Search for a target net spin moment per atom among crystals that contain cobalt

The search looks among 12 crystals that contain cobalt for one with a net spin moment per atom of 0.68 μB, within 0.05 μB. Candidates are calculated one by one with PBE in GPAW 26.7.0.

For each candidate, the density of states near the Fermi level is known from earlier calculations:

| candidate | DOS within 0.2 eV of the Fermi level (states/eV per atom) |
|---|---|
| MnTl2CoCl6 (P-3m1) | 0.735 |
| FeCoB2 (Amm2) | 0.632 |
| CdFeCo2 (P4/mmm) | 0.896 |
| Zr2CoNi2RuSi4 (C222) | 0.504 |
| MnAlCoSn (F-43m) | 0.626 |
| CoCu7 (Pmmm) | 0.591 |
| Co2Rh (C2/m) | 1.356 |
| Fe3Co3AsP2 (Pm) | 0.641 |
| MnCo2Ge (Heusler) | 0.333 |
| ZrCoH3 (Cmcm) | 0.380 |
| Co3Ag (I4/mmm) | 1.288 |
| Co6SiGeSn (P-6) | 1.031 |

For crystals that contain cobalt, earlier results link the density of states near the Fermi level to the net spin moment per atom: where the density of states near the Fermi level is higher, the net spin moment per atom is mostly larger. The choice of candidates follows this.

A first calculation for Zr2CoNi2RuSi4 yields 0.06 μB.

Too low, so the search moves to a higher density of states near the Fermi level. CdFeCo2, with 0.896 states/eV per atom, gives 1.35 μB.

A straight line through the last two results puts the target at a density of states near the Fermi level of about 0.692 states/eV per atom. MnTl2CoCl6 comes nearest among those left, at 0.735 states/eV per atom, and gives 0.78 μB.

A straight line through the last two points suggests a density of states near the Fermi level of about 0.707 states/eV per atom, so Fe3Co3AsP2, with 0.641 states/eV per atom, is next. It gives 0.70 μB.

This crystal satisfies the target, and no further candidates are needed.